At which pressure does Ti2NbVO8 (Cmm2) reach a mean nearest-neighbour distance of 1.937 Å, within 0.001 Å? This is answered with PBEsol calculations in Quantum ESPRESSO. Only the settings 0, 3, 6 and 12 GPa are available for calculation.

At 0 GPa, the first run yields 1.949 Å.

The last result was too high. The relevant physical fact is that pressure usually brings the atoms closer together. Accordingly, 6 GPa was chosen next. This run gave 1.937 Å.

The target is met within the tolerance. The search ends with this run.